Setting the volume per atom of Ga6Sb3As2P (Pm) by strain along [010] under uniaxial stress

For Ga6Sb3As2P (Pm), we look for the strain along [010] under uniaxial stress that brings the volume per atom to 26.26 Å³, to within 0.01 Å³, using PET-OMat-S calculations in UPET 0.3.1. For this, the options are -0.5, 0, +0.5 and +1 %, with nothing outside that list.

The search opens with a run at +0.5 %. The result is 26.41 Å³.

The current value is too high. It is known that stretching a crystal usually gives it more volume, so -0.5 % is the sensible next setting. It gives 26.26 Å³. This is close enough to 26.26 Å³, and the search ends.